This search looks for the pressure that brings the Fermi velocity of Rh (fcc) to 6.520 ×10⁵ m/s. A deviation of up to 0.010 ×10⁵ m/s is accepted. All runs use PBE in Elk. All calculations start from structures that PBEsol had already relaxed. Only the settings 0, 2.5, 5, 7.5 and 10 GPa were available for the runs.

A first calculation at 5 GPa returns 6.385 ×10⁵ m/s. The result is below the target. With only one point, the direction is unknown. A run at 10 GPa gives 6.522 ×10⁵ m/s. This value meets the target of 6.520 ×10⁵ m/s within the tolerance. The search is complete.